We look for a crystal with an electron affinity of 4.0 eV, allowing 0.1 eV. There are 10 candidates, all films with (11-20) faces. The calculations use PBEsol in VASP, one candidate at a time. Earlier calculations give the band gap of each candidate. The table lists them.

| candidate | crystal structure | film | band gap (eV) |
|---|---|---|---|
| MgSiO3(11-20) | R3c | 4.8 Å | 3.331 |
| BaNiO3(11-20) | P6_3mc | 8.4 Å | 0.543 |
| Ga2CuAgO4(11-20) | P-6m2 | 7.5 Å | 0.428 |
| AlGa4Sb5(11-20) | R3m | 8.7 Å | 0.555 |
| AlIn2P3(11-20) | P3m1 | 8.1 Å | 1.339 |
| Cd2TeS(11-20) | P3m1 | 4.3 Å | 2.328 |
| HfSiC2(11-20) | R3m | 9.9 Å | 0.772 |
| Si(11-20) | P6_3/mmc | 3.8 Å, H-capped | 2.986 |
| Al5SbAs4(11-20) | R3m | 4.1 Å | 1.736 |
| InAuTe2(11-20) | P3m1 | 9.1 Å | 0.891 |

Earlier results for films with (11-20) faces help here. In these, the electron affinity is mostly smaller when the band gap is larger.

Start with InAuTe2(11-20). The result is 4.2 eV. The value is too high. A larger band gap should help, so we try AlIn2P3(11-20) (1.339 eV). It gives 4.1 eV. This crystal matches the target. The search ends.